Screening crystals of space group Cm by volume per atom

Target: a volume per atom of 15.30 Å³, give or take 0.70 Å³. Candidates: 11 crystals of space group Cm. Method: AM05 in SIESTA 5.4.2, one crystal per run.

Each candidate with its mean atomic mass, which we already have:

```
candidate  mean atomic mass (u)
Al3GaSb4                   79.7
Ga2SbP                     73.0
CdHgS2                     94.3
Al2GaAsP2                  43.4
AlGa2InO6                  37.7
AlGa3As3P                  61.5
Al3GaP4                    34.3
AlGa3Sb3P                  79.1
Ti3Mo3Si5                  52.0
AlGa3Bi3P                 111.8
AlGaO3                     28.9
```

Earlier results on crystals of space group Cm link the two properties. Where the mean atomic mass is higher, the volume per atom is mostly larger as well, and this guides which candidate to try.

1. First candidate: AlGa2InO6. Its volume per atom comes out at 11.37 Å³.
2. Below target. Next is Ti3Mo3Si5, with a higher mean atomic mass of 52.0 u. Result: 14.84 Å³.

That settles it. This crystal is the one looked for.